Screening of crystals of space group R3m by minimum direct gap

Among 11 crystals of space group R3m, the one with a minimum direct gap of 4.145 eV, within 0.200 eV, was sought. The minimum direct gap was calculated for one candidate at a time with HSE06@PBE in GPAW. Relaxation of the crystal structures had been carried out with r2SCAN before these calculations. Known values of mean atomic mass for the candidates are given in the table.

| candidate | mean atomic mass (u) |
|---|---|
| CsIO3 | 61.6 |
| KBrO3 | 33.4 |
| B2PN | 16.7 |
| Rb4ZnAsP | 73.3 |
| MgHgTe2 | 120.0 |
| RbGeI3 | 107.8 |
| LiCNO | 12.2 |
| RbBrO3 | 42.7 |
| GaBAsP | 46.6 |
| Y2CdP2Br2 | 73.1 |
| KAsCO | 35.5 |

The selection was guided by earlier results for crystals of space group R3m, in which a higher mean atomic mass is mostly accompanied by a smaller minimum direct gap. First, MgHgTe2 was calculated, yielding a minimum direct gap of 0.946 eV. A crystal with a lower mean atomic mass was needed after this low value, and CsIO3, at 61.6 u, was calculated, giving 4.185 eV. This crystal was therefore identified as the one sought, after two runs.